For SnSiO4 (Cmmm), I determine with PBE calculations in the unnamed plane-wave code the biaxial strain in the (100) plane at which the density comes to 5.797 g/cm³ within 0.010 g/cm³. The settings available to me were -1.6, -0.8, 0, +0.8 and +1.6 %, and I have no results in between.

I start at 0 % and obtain 5.719 g/cm³.

At this point my result was too low. It is known that stretching a crystal usually lowers its density, so the next setting I chose was -0.8 %, and it yielded 5.791 g/cm³.

This matches the target of 5.797 g/cm³ within the tolerance, so I stopped the search after two runs.